### Biaxial strain in the (001) plane as a control on the mean nearest-neighbour distance of Si3Ge3N8 (Pm)

Calculations with PBEsol in CP2K 2026.2 serve to locate the biaxial strain in the (001) plane at which Si3Ge3N8 (Pm) reaches a mean nearest-neighbour distance of 1.7614 Å, within 0.0009 Å. Runs are possible at -3, -2, -1 and 0 % only, so the answer has to be one of these settings.

With the setting at 0 %, the first result is 1.7726 Å. The value so far is too high. Since stretching a crystal usually moves its atoms apart, the next setting is -1 %, which gives 1.7669 Å. According to a straight line through the two latest runs, the target should be met near -2.0 %. The nearest setting, -2 %, gives 1.7609 Å. With this value inside the tolerance, the search stops after three runs.